For WMoSe2S2 (P-6m2) I look for the biaxial strain in the (0001) plane that brings the minimum direct gap to 0.458 eV within 0.030 eV. The runs are LDA calculations done in PySCF 2.15.1. The structures used here had been relaxed beforehand with PBE+D3(BJ), not with the method of the calculations themselves. I can only run calculations at the following settings: -3, -1.5, 0 and +1.5 %.

The first run, at -3 %, gives 1.081 eV. The first run used a setting at one end of the available range, and its result was too high. Only the settings on one side of it are left, so I run 0 % next. It gives 0.639 eV.

A linear estimate from the last two runs puts the target near +1.2 %. I run at +1.5 %, the closest available setting, and get 0.453 eV. This result lies close enough to 0.458 eV, and the search ends after three runs.

All runs mentioned above appear in the following table in the order of their making.

| strain (%) | minimum direct gap (eV) |
|---|---|
| -3 | 1.081 |
| 0 | 0.639 |
| 1.5 | 0.453 |